We want the biaxial strain in the (10-10) plane that brings the strain normal to the plane of SiO2 (P6_222) to -1.72 %, give or take 0.30 %. Calculations with PBEsol, run in Quantum ESPRESSO, are used to find it. We can run at -3, -1.5, +1.5 and +3 % and at no other settings.

We begin at -1.5 %, which gives 1.55 %. Because a crystal that is stretched in a plane usually gets thinner across it, and the current value is too high, +3 % is the setting to try next. It gives -3.13 %.

By a linear estimate the target sits at about +1.6 %, so the next run is at the nearest available setting, +1.5 %. Result: -1.57 %. That is near enough to -1.72 %. Search finished after three runs.

Summary of the runs, in chronological order:

| strain (%) | normal strain (%) |
|---|---|
| -1.5 | 1.55 |
| 3 | -3.13 |
| 1.5 | -1.57 |